# Searching crystals that contain scandium for a target effective hole mass

Which of these 12 crystals that contain scandium has an effective hole mass of 0.37 mₑ, within 0.03 mₑ? I calculate the effective hole mass one candidate at a time, with PBE in the unnamed plane-wave code. The band gap of every candidate is already known from earlier calculations. I list them here.

```json
[
  {"candidate": "Sc3InN4 (C2/m)", "band gap (eV)": 0.83},
  {"candidate": "Sc4AlGaN6 (C2/m)", "band gap (eV)": 0.64},
  {"candidate": "Y2ScIn3N6 (Pm)", "band gap (eV)": 0.83},
  {"candidate": "Sc2AlInN4 (Cm)", "band gap (eV)": 1.33},
  {"candidate": "LaScO3 (I4/mcm)", "band gap (eV)": 3.33},
  {"candidate": "ScGaInN3 (C2/c)", "band gap (eV)": 1.51},
  {"candidate": "Sc2Ga2InN5 (Cm)", "band gap (eV)": 1.68},
  {"candidate": "GdScO3 (P-3m1)", "band gap (eV)": 2.74},
  {"candidate": "ScGaN2 (P3m1)", "band gap (eV)": 2.07},
  {"candidate": "YSc4AlN6 (C2)", "band gap (eV)": 0.31},
  {"candidate": "Y2Sc3Al3N8 (Pmm2)", "band gap (eV)": 0.55},
  {"candidate": "Sc6AlGa3N10 (Amm2)", "band gap (eV)": 0.44}
]
```

My choice follows earlier results for crystals that contain scandium, in which the effective hole mass is mostly larger where the band gap is larger.

I start with Y2ScIn3N6. Its effective hole mass comes out at 0.68 mₑ.

That is above the target. Next is Sc6AlGa3N10, with a smaller band gap of 0.44 eV. Result: 0.31 mₑ.

A straight line through the last two results puts the target at a band gap of about 0.50 eV. Of those left, Y2Sc3Al3N8 comes nearest, at 0.55 eV. It gives 0.39 mₑ.

That is the crystal sought. I needed three runs to find it.